To find which of 14 crystals of three elements has a minimum direct gap of 2.2 eV within 0.1 eV, I calculated the candidates one by one with vdW-DF-cx in Quantum ESPRESSO. All calculations used structures that had previously been relaxed with PBE+D3(BJ).

The mean atomic mass of each candidate is already known and is listed in the following table.

| candidate | structure | mean atomic mass (u) |
|---|---|---|
| WMoSe4 | P-6m2 | 99 |
| ZrNCl | R-3m | 47 |
| WMoTe4 | P-6m2 | 132 |
| WSeS | P-3m1 | 98 |
| MoTeS | R3m | 85 |
| Hf3Se2S4 | P3m1 | 91 |
| WSeS | R3m | 98 |
| MoSeS | P-3m1 | 69 |
| AlB7N8 | Imm2 | 13 |
| Hf3Se2S4 | P-3m1 | 91 |
| ZrMo2O8 | P-3m1 | 37 |
| Mo4SeS7 | Cm | 57 |
| WTeS | R3m | 114 |
| MoSeS | R3m | 69 |

In earlier results for crystals of three elements, the ones whose mean atomic mass is higher mostly have a minimum direct gap that is smaller. This trend, which I apply only within crystals of three elements, guided the choice.

1. The first candidate is Mo4SeS7, whose minimum direct gap comes out as 1.4 eV.
2. To raise the result, I turned to AlB7N8, which has a lower mean atomic mass of 13 u. Its result is 2.6 eV.
3. Drawing a straight line through the two most recent results gives a mean atomic mass of roughly 28 u. I therefore calculated ZrMo2O8 (37 u), the nearest candidate left, and obtained 3.2 eV.
4. Contrary to expectation, ZrMo2O8 ends up further from the target, a reminder that the mean atomic mass is not all that counts. I continued from this point. Since the result exceeds the target, the next candidate has a higher mean atomic mass. I took ZrNCl (47 u) and obtained 2.1 eV.

With this result, the crystal meets the target value 2.2 eV, and no further candidates were needed.